To locate the biaxial strain in the (001) plane that brings the volume per atom of ZrHf5N6 (P2/m) to 11.865 Å³ (tolerance 0.020 Å³), we carried out a series of PET-OMat-S calculations with UPET. Calculations are available only at the following settings: -1, 0, +1 and +2 %.

The first setting, 0 %, gives a value of 11.734 Å³.

Because stretching a crystal usually gives it more volume, a value that is too low indicates on which side the target lies. The next run was therefore made at +1 % and yielded 11.860 Å³.

This lies within the tolerance of the target value, and the search therefore stops here.